Searching crystals of space group Cm that contain phosphorus for a given bulk modulus

There are 11 candidates, all crystals of space group Cm that contain phosphorus. The goal is a bulk modulus of 67.37 GPa, with a tolerance of 1.00 GPa. Calculations use PBE in the unnamed plane-wave code, one crystal at a time. The table lists the mean nearest-neighbour distance for each candidate. The values come from earlier calculations.

```
candidate     mean nearest-neighbour distance (Å)
GaIn2P3                                      2.47
Al2GaB3P6                                    2.09
Al3Ga2InP6                                   2.39
Al6Sb3AsP2                                   2.48
Ga2AsP                                       2.41
Ca2Be4As3P                                   2.41
GaInP2                                       2.43
Al4As2PN                                     2.17
Al2Ga4As3P3                                  2.41
K4Na2Al2As3P                                 2.85
Al5InAs5P                                    2.45
```

The choice is guided by earlier results for crystals of space group Cm that contain phosphorus. There, a larger mean nearest-neighbour distance usually means a lower bulk modulus. The first candidate is Al4As2PN. Its bulk modulus comes out at 84.90 GPa. The result exceeds the target. So the search moves to a larger mean nearest-neighbour distance, picking Al3Ga2InP6 (2.39 Å). The result is 76.56 GPa. The result is too high. Next is Al6Sb3AsP2, with a larger mean nearest-neighbour distance (2.48 Å). It gives 59.56 GPa. The linear estimate calls for a mean nearest-neighbour distance near 2.44 Å. The closest remaining candidate is GaInP2, with 2.43 Å. The result is 67.04 GPa. This crystal fits the requirement. No further candidates are needed.